Goal: find the biaxial strain in the (001) plane that gives AlN (rock salt) a minimum direct gap of 7.49 eV, to within 0.01 eV. Method: HSE06 in VASP 6.6.1. The crystal structures were relaxed beforehand with r2SCAN. Only -3.6, -2.4, -1.2 and 0 % can be used as settings.

We start at 0 %. The result is 7.29 eV.

As the first run was made at an end of the range and fell short, there is just one direction left to explore. Trying -2.4 % gives 7.47 eV.

Not far enough yet. The next run goes on to -3.6 %. It gives 7.53 eV.

The neighbours -3.6 % and -2.4 % enclose the target of 7.49 eV. Still, neither result is within the tolerance. The best available setting is -2.4 %, with 7.47 eV. A linear estimate places the target at roughly -2.8 %.